**Finding the right share of Sc replaced by Y for a chosen volume per atom in Sc3AlInN5 (Imm2)**

The aim is to find the share of Sc replaced by Y that gives Sc3AlInN5 (Imm2) a volume per atom of 13.4 Å³, within 0.1 Å³. This is worked out with a series of calculations using SevenNet-l3i5 in SevenNet 0.13.0. The possible settings are 0, 33.3, 66.7 and 100 %. Runs at other values are not an option.

We start at 0 % and get 11.3 Å³. The opening run sat at one end of the range of settings, and its value was too low. With only one direction left to explore, we move to 66.7 %, which produces 12.7 Å³.

That was a step the right way, but not a big enough one. At 100 %, further along, the result is 13.4 Å³. This meets the target of 13.4 Å³ within the tolerance, so no further runs are needed. In all, the search took three runs.